At what biaxial strain in the (100) plane does SiGeN2O (P2_1) have a minimum direct gap of 3.289 eV, within 0.020 eV? PBE runs in GPAW are used to find out. The available settings are 0, +0.75, +1.5 and +2.25 %, and nothing in between can be run.

A first calculation at +1.5 % returns 3.420 eV. That is too high. One run cannot show which way to go, so a second one follows at +0.75 %. It gives 3.539 eV. From the last two runs, a linear estimate gives roughly +2.33 %. +2.25 % is the nearest setting on offer, and it yields 3.293 eV. Here the search ends, since the result is within the tolerance.